### Finding the right pressure for the Poisson's ratio of AlSb (zinc blende)

The question was at which pressure the Poisson's ratio of AlSb (zinc blende) reaches 0.290, to within 0.003. I've tried to answer it with PBEsol calculations in Quantum ESPRESSO. I should mention that I'm limited to 0, 0.5, 1 and 2 GPa, and runs at any other setting aren't possible.

I started at 0 GPa, which gave 0.271. The first run used a setting at one end of the range, and its result was too low. That leaves only the settings on one side, so I tried 1 GPa next, which gave 0.285. Still short of the target, though heading the right way, so I pushed on to 2 GPa and got 0.298. So the search ends without a match. The target, 0.290, falls between the results for the neighbouring settings 1 GPa and 2 GPa, and neither is within the tolerance. The closest result is 0.285, for 1 GPa. On a straight line between the two, the target would be met at about 1.38 GPa.